At which pressure does the Fermi velocity of GeSn (I-4m2) come to 12.80 ×10⁵ m/s, within 0.03 ×10⁵ m/s? This is found out here by a series of calculations with PBE, carried out in FLEUR. The crystal structures used here had been relaxed beforehand with a different method, PBEsol. Runs are restricted to a fixed set of settings, namely 0, 2, 4 and 6 GPa.

At 4 GPa, the first run gives 13.03 ×10⁵ m/s. So far the value is too high. One run is not enough to show which way to go, so the calculation is repeated at 2 GPa, giving 12.82 ×10⁵ m/s. The difference from the target, 12.80 ×10⁵ m/s, is now within the tolerance, so the search can be ended.